### Identifying, among crystals that contain silver, a crystal with the required mean nearest-neighbour distance

Calculations with VASP 6.6.1, using PBEsol, are performed candidate by candidate in order to find which of 13 crystals that contain silver has a mean nearest-neighbour distance of 2.860 Å, within 0.030 Å. The table below gives the mean atomic mass of each candidate, which is known in advance.

| candidate | mean atomic mass (u) |
|---|---|
| In4Ag3 (Amm2) | 111.84 |
| Ag3PS3 (R3c) | 64.39 |
| InAg7AuBi (Pm) | 127.59 |
| Fe2NiAg (P3m1) | 69.56 |
| Ag2SnTe3 (Cc) | 119.54 |
| NiAgPdSn (Amm2) | 97.92 |
| Ba2Ag2BiSb (P-3m1) | 136.86 |
| Cs2AgAuBr2Cl4 (Fmmm) | 87.23 |
| InAg3 (Cm) | 109.61 |
| ZnAg (R-3m) | 86.62 |
| Zn4In2CuAgSe8 (Amm2) | 80.90 |
| Mn6ZnAgCN (P4mm) | 52.89 |
| Ag2MoO4 (spinel) | 53.67 |

Earlier results for crystals that contain silver show that those with a higher mean atomic mass mostly have a larger mean nearest-neighbour distance, and this guides the choice of candidate.

For Fe2NiAg, the first crystal calculated, the mean nearest-neighbour distance is 2.515 Å. This is too low, so a crystal with a higher mean atomic mass is taken next: NiAgPdSn, whose mean atomic mass is 97.92 u. It gives 2.646 Å. To raise the result, a candidate with a higher mean atomic mass is needed, and In4Ag3 (111.84 u) is calculated next, giving 2.897 Å. On a linear estimate from the last two results, the target corresponds to a mean atomic mass of roughly 109.79 u. The closest remaining candidate is InAg3, at 109.61 u, which yields 2.847 Å. This is the crystal that was looked for, and no further candidates need be examined.